Finding the biaxial strain in the (001) plane that gives BiSbTe2Se (Cm) the strain normal to the plane we want

At which biaxial strain in the (001) plane does BiSbTe2Se (Cm) reach a strain normal to the plane of −1.643 %, within 0.200 %? We answer that by running PBE+D3(BJ) calculations in VASP 6.6.1. Keep in mind that the choices are -3, -1.5, +1.5 and +3 %. We can't do a run at any other setting.

At −1.5 %, the result is 1.355 %. We know that a crystal that is stretched in a plane usually gets thinner across it. With the current value too high, the sensible next step is +1.5 %, and that gives −1.192 %. The last step helped but fell short. Going on to +3 %, we get −2.342 %. Neither +1.5 % nor +3 % gets within the tolerance of the target, even though −1.643 % falls between their results and there is no setting in between. Of the two, +1.5 % comes closest, at −1.192 %. Drawing a line between them, we'd expect to reach the target near +2.1 %.